Screening crystals of space group Pmm2 that contain selenium for a target effective electron mass

Calculations with r2SCAN in the unnamed code, done for one candidate at a time, are used to find which of 11 crystals of space group Pmm2 that contain selenium has an effective electron mass of 0.155 mₑ, within 0.010 mₑ. Known values of band gap, from earlier calculations, are collected in the table below for all candidates.

```
candidate  band gap (eV)
ZnCdSeS            1.462
W3SeO12            1.260
BeCdSeS            2.043
HgPbSeS            0.551
CdPbSeS            1.154
MgZn5Se6           2.036
MgCdSeS            2.170
MnCd3Se4           1.216
RbScSeO            0.954
MgZn2Se3           2.211
RbYSeO             1.198
```

Earlier results for crystals of space group Pmm2 that contain selenium show that those with a larger band gap mostly have a smaller effective electron mass. This guides the choice of candidates. The search begins with CdPbSeS, which gives 0.449 mₑ. For MgCdSeS, chosen for its larger band gap of 2.170 eV after a result that was too high, the calculation gives 0.200 mₑ. The next candidate, MgZn2Se3, has a larger band gap (2.211 eV), as the last result was too high. It gives 0.157 mₑ. Since the result falls within the tolerance of the target, this crystal is the answer and the search ends.